We seek, among 15 films that contain antimony, one whose ionisation energy is 3.96 eV within 0.07 eV, calculating the ionisation energy of one candidate at a time with HSE06 in VASP 6.6.1. Structural relaxation was done separately, with r2SCAN.

Band gap of the candidates, from earlier calculations:

```
candidate           crystal structure    film  band gap (eV)
CaZrNi2Sb2(11-20)                 R3m   8.7 Å           0.67
ScNiSb(110)              half-Heusler   8.5 Å           0.50
GaIn4Sb3As2(010)                   Cm   8.9 Å           1.45
Al4SbAsP2(11-20)                  R3m  10.1 Å           1.06
AlGa2SbAs2(11-20)                P3m1  10.3 Å           1.24
GaIn3Sb2As2(010)                   Cm  11.0 Å           1.09
Al4GaSb2As3(11-20)                R3m   4.2 Å           2.38
In5Sb3As2(11-20)                  R3m   4.5 Å           1.83
In3SbP2(010)                     Imm2   6.4 Å           0.68
B5SbAs4(11-20)                    R3m   3.4 Å           1.94
SrCaSb(100)                    I4/mmm   4.8 Å           0.52
CaMg2Sb2(10-11)                 P-3m1  14.2 Å           1.54
Al3SbAs2(11-20)                  P3m1   6.2 Å           0.80
Al3Ga2Sb5(100)                   Imm2   6.5 Å           0.61
Ga4BSb2As3(11-20)                 R3m   8.0 Å           1.11
```

The choice is guided by earlier results for films that contain antimony, in which those with a larger band gap mostly also have a higher ionisation energy.

The first candidate is Al4SbAsP2(11-20). Its ionisation energy: 5.38 eV. Above the target, so the choice moves to a smaller band gap. ScNiSb(110) (0.50 eV) gives 3.94 eV. This crystal is the one sought, and the search ends.